We have 14 crystals that contain nitrogen and want the one whose minimum direct gap is 3.374 eV, within 0.200 eV. Each candidate gets its own PBE0 calculation in the unnamed plane-wave code, one after another. The crystal structures were relaxed beforehand with PBEsol, and these calculations start from those structures. The table below gives the mean atomic mass, which we already have for each candidate.

```
candidate   structure  mean atomic mass (u)
GaIn3N4           R3m                    59
Li2Cu2NCl        Immm                    32
Sc3GaN4          R-3m                    33
Sc2AlInN4        R-3m                    36
Ca2VN3           C2/c                    29
AlGa3In2N6       P31m                    46
MgSiN2          I-42d                    20
Sc2Al3GaN6         Cm                    27
Si3Ge3N8           Pm                    30
ZnGeN2            R3m                    42
Sc3AlIn2N6       P31m                    40
ScInN2         P4/mmm                    47
Sn3N4            P31c                    59
Sc3Al2InN6       C2/m                    32
```

Earlier results for crystals that contain nitrogen show that a higher mean atomic mass mostly goes with a smaller minimum direct gap, and we use that to pick the next candidate.

Beginning with ZnGeN2, we get a minimum direct gap of 1.193 eV. The value is too low. The next choice is therefore Sc2Al3GaN6, which has a lower mean atomic mass of 27 u, and its result is 5.055 eV. Drawing a straight line through the last two points, the target should sit near a mean atomic mass of 34 u. The closest remaining candidate is Sc3GaN4, at 33 u, which gives 3.458 eV. So this is the crystal we were looking for.